Using VASP 6.6.1 with PBEsol, we search for the share of Ga replaced by Al that brings the effective hole mass of BeGa2O4 (P2_1/m) to 2.43 mₑ within 0.03 mₑ. Before the calculations, each crystal structure was relaxed with PBE. No setting other than 25, 50, 75 and 100 % can be sampled.

At 50 %, the initial calculation yields 2.57 mₑ.

With the result above the target and only one point available, a run at 100 % tests the direction. It returns 2.30 mₑ.

Drawing a straight line through the last two results points to about 76 %. The run at 75 %, closest to this, gives 2.43 mₑ.

The search ends at 75 %, where the result of 2.43 mₑ matches 2.43 mₑ within tolerance, after three runs.